The question considered here is at which biaxial strain in the (001) plane the band gap of CsSnI2Br (P4/mmm) reaches 0.437 eV, to within 0.009 eV. It is answered by calculations with rev-vdW-DF2 in CP2K. Only the settings -1.5, -0.75, 0, +0.75 and +1.5 % are accessible to calculation.

The first run, at -1.5 %, gives 0.411 eV. The search began at a setting at the edge of the range, where the value proved too low. This leaves settings on a single side, of which -0.75 % comes next. Its result is 0.454 eV. The search ends without a setting that satisfies the tolerance. The closest result, 0.454 eV, belongs to -0.75 %. The target of 0.437 eV lies between the results for -1.5 % and -0.75 %, and a straight line between them meets it at about -1.05 %.